**Pressure as a control parameter for the band gap of LuTaO4 (P-4m2)**

The pressure at which the band gap of LuTaO4 (P-4m2) reaches 1.92 eV, within 0.01 eV, was determined from PBEsol calculations performed with CP2K 2026.2. All calculations were performed on geometries previously relaxed with PBE. The search is limited to the values 0, 5, 10, 15 and 20 GPa, at which calculations can be performed.

At 20 GPa, a value of 1.87 eV was obtained.
The first run was performed at an end of the range of settings and fell short of the target. The remaining candidates therefore lay on one side only, and the calculation was repeated with 10 GPa, giving 1.96 eV.
From a straight line through the two most recent points, the target is expected at about 14.4 GPa. The run at 15 GPa, the nearest available setting, yielded 1.92 eV.
The deviation from the target of 1.92 eV is smaller than the tolerance, and the search was stopped at this point.